Our task is to find, among 11 crystals that contain lutetium, a crystal with an effective hole mass of 1.685 mₑ, within 0.040 mₑ. Each candidate is calculated in turn with PBE, using CP2K 2026.2. The geometries entering these calculations come from a prior relaxation with r2SCAN.

Each candidate's band gap is already available from earlier calculations, and the table below sets these values out.

| candidate | structure | band gap (eV) |
|---|---|---|
| LaLuAl2O6 | I-42m | 3.779 |
| LuTaO4 | P2/c | 4.102 |
| LuYTa2O8 | C2 | 4.095 |
| LuHf2TaO8 | I-4 | 3.864 |
| KLuZr2O6 | Pmm2 | 3.753 |
| LuNbO4 | P-4m2 | 1.375 |
| LaLuYAlO6 | R3 | 4.016 |
| LuNbO4 | P2/c | 3.357 |
| LuYTaNbO8 | P2 | 3.541 |
| Lu2TaNbO8 | P2 | 3.532 |
| LaLu2AlO6 | R3 | 3.900 |

Among crystals that contain lutetium, a larger band gap has mostly gone together with a larger effective hole mass in earlier results. We use this trend to decide which candidate to try next. We start with LaLuYAlO6, whose effective hole mass comes out as 2.390 mₑ. Since the result is too high, LuNbO4 (P2/c) comes next. Its band gap of 3.357 eV is smaller. The calculation gives 1.691 mₑ. With 1.691 mₑ, LuNbO4 (P2/c) meets the target of 1.685 mₑ, after two runs in all.